This section finds the pressure that gives TaRuPb2O6 (P4/mmm) a lattice parameter a of 4.017 Å, within 0.004 Å. All runs used SevenNet-0 as implemented in SevenNet. Only 0, 5, 10 and 15 GPa are available as settings for the runs.

Starting at 0 GPa, we obtain 4.046 Å. It is known that pressure usually shortens the lattice parameters. The result so far was too high, so the next setting was 10 GPa. This gave 3.985 Å.

The linear estimate is 4.8 GPa. The nearest setting we can use is 5 GPa. It gives 4.014 Å. This lies within the tolerance, which ends the search after three runs.